On the biaxial strain in the (0001) plane required for a given mean nearest-neighbour distance in NaCoO2 (R-3m)

The aim is to find the biaxial strain in the (0001) plane at which NaCoO2 (R-3m) has a mean nearest-neighbour distance of 2.0308 Å, to within 0.0007 Å. Calculations were carried out with r2SCAN in VASP 6.6.1. Runs can be carried out at -0.5, 0, +0.5 and +1 % and at no other settings.

Starting at +1 %, the calculation returns 2.0357 Å. So far the value is too high. It is known that stretching a crystal usually moves its atoms apart. The search therefore continues with 0 %, and the result is 2.0268 Å.

The last two runs, joined by a straight line, point to approximately +0.45 %. At +0.5 %, the closest available setting, the value is 2.0312 Å. The tolerance is satisfied with this run, which concludes the search after three runs.